For 11 crystals that contain antimony, a band gap of 1.7 eV is sought, within 0.1 eV. One candidate at a time is calculated, using LDA (VWN) in FLEUR MaX-R8.1. For the structures, an earlier relaxation with r2SCAN was used. Known values of mean atomic mass are given for all candidates in the following table.

```json
[
  {"candidate": "Rb2AgSbCl6 (Fm-3m)", "mean atomic mass (u)": 61.3},
  {"candidate": "BiSbO3 (R-3)", "mean atomic mass (u)": 75.7},
  {"candidate": "Ba3SbN (P6_3/mmc)", "mean atomic mass (u)": 109.6},
  {"candidate": "Ga2InSbAs2 (P3m1)", "mean atomic mass (u)": 87.6},
  {"candidate": "Ba2YSbO6 (Fm-3m)", "mean atomic mass (u)": 58.1},
  {"candidate": "BSbO4 (I4_1/amd)", "mean atomic mass (u)": 32.8},
  {"candidate": "Ga3InSb4 (P-43m)", "mean atomic mass (u)": 101.4},
  {"candidate": "B3Sb2As (P3m1)", "mean atomic mass (u)": 58.5},
  {"candidate": "LaOs4Sb12 (Im-3)", "mean atomic mass (u)": 138.9},
  {"candidate": "Al3Ga2Sb4P (R3m)", "mean atomic mass (u)": 73.8},
  {"candidate": "GeSb2Se4 (R-3m)", "mean atomic mass (u)": 90.3}
]
```

Earlier results are available for crystals that contain antimony. They show that those with a higher mean atomic mass mostly have a smaller band gap, and the candidates are chosen accordingly.

For B3Sb2As, taken first, a band gap of 0.7 eV is found. Too low a value is found. Next comes BSbO4, whose mean atomic mass is lower, at 32.8 u. The result is 1.7 eV. The target of 1.7 eV is met by this crystal. The search stops here.